The task is to find the biaxial strain in the (0001) plane that brings the volume per atom of Zn2SeS (P3m1) to 21.359 Å³, within 0.020 Å³, using PBE+D3(BJ) in SIESTA 5.4.2. Our options for the calculation are -0.5, 0, +0.5 and +1 %. Any answer has to be one of these.

Starting with 0 %, the result is 21.509 Å³.

We are too high at this point. The physics helps here: stretching a crystal usually gives it more volume. So we move to -0.5 %, and that gives 21.368 Å³.

So we are within the tolerance of the target and can stop here.